The question is which biaxial strain in the (100) plane brings the minimum optical phonon frequency of SnSiO4 (Cmmm) to 142 cm⁻¹, within 1 cm⁻¹. Calculations with PBE in the unnamed code answer it. Runs are available only at -1.6, -0.8, 0, +0.8 and +1.6 %.

Starting at -0.8 %, the calculation gives 138 cm⁻¹. Below target, direction not yet known. A second run at -1.6 % yields 134 cm⁻¹. The last two runs, joined by a straight line, put the target near 0.00 %. The run at 0 %, the closest setting available, gives 142 cm⁻¹. This meets the target of 142 cm⁻¹ within tolerance, so no further runs are needed.